The aim was to find the thickness of a film with (0001) faces at which the mean nearest-neighbour distance of Sc (hcp) reached 3.138 Å within 0.003 Å. This was determined from PBEsol calculations in Quantum ESPRESSO. The grid of settings comprised 5.1, 10.2, 15.3 and 20.3 Å only.

At 5.1 Å, the initial calculation yielded 3.008 Å. The starting run was made at the end of the available range, and its value was too low. Only settings on one side were left, and 10.2 Å was tried next. It gave 3.110 Å. Since the previous step was in the correct direction but too small, a run at 15.3 Å, further along, was carried out. It yielded 3.129 Å. Proceeding further in the same direction, to 20.3 Å, gave 3.137 Å. This was within the tolerance, and the search ended.

The following table summarizes every run carried out for this section, in chronological order.

| thickness (Å) | mean nearest-neighbour distance (Å) |
|---|---|
| 5.1 | 3.008 |
| 10.2 | 3.110 |
| 15.3 | 3.129 |
| 20.3 | 3.137 |